## A target band gap among crystals that contain nitrogen

The target is a band gap of 0.4 eV, with a tolerance of 0.1 eV. We compute candidates from 12 crystals that contain nitrogen one after the other, using LDA in CP2K 2026.2.

We take the mean nearest-neighbour distance of each candidate from earlier calculations and collect it in the table below.

| candidate | structure | mean nearest-neighbour distance (Å) |
|---|---|---|
| Ga4SbAsN2 | P3m1 | 2.165 |
| ScAlBN3 | P3m1 | 1.750 |
| Mg2SiGeN4 | Pc | 1.844 |
| Y3GaN4 | P-43m | 2.098 |
| ScAl2GaN4 | P3m1 | 1.912 |
| AlInSn4N2 | P-6m2 | 2.557 |
| Ge2SnN4 | P2_1/m | 1.839 |
| ScAl3N4 | Pm-3m | 2.075 |
| AlGaAsN | R3m | 2.040 |
| Al7InP4N4 | Cm | 2.024 |
| Sb4N3F3 | C2/m | 2.188 |
| Sc3InN4 | Pm-3m | 2.244 |

Among crystals that contain nitrogen, a larger mean nearest-neighbour distance has mostly gone together with a smaller band gap in earlier results, and the search makes use of this.

We start with ScAlBN3. The calculation gives 2.6 eV. The result lies above the target. We move to a larger mean nearest-neighbour distance and choose Y3GaN4 (2.098 Å), which yields 0.4 eV. The value meets the target of 0.4 eV within the tolerance, so this crystal is the one we want.